**Mean nearest-neighbour distance of Li2TaNbO6 (R-3) as a function of biaxial strain in the (0001) plane**

Goal: the biaxial strain in the (0001) plane where Li2TaNbO6 (R-3)'s mean nearest-neighbour distance comes to 1.9899 Å, within 0.0020 Å. Calculations are done with PBEsol in VASP. The choice of setting is limited to -1, 0, +1 and +2 %.

First run: -1 %. Result: 1.9691 Å.

The result is too low. Recall that stretching a crystal usually moves its atoms apart. We therefore try +1 % and get 1.9906 Å.

The result is close enough to 1.9899 Å. The search ends after two runs.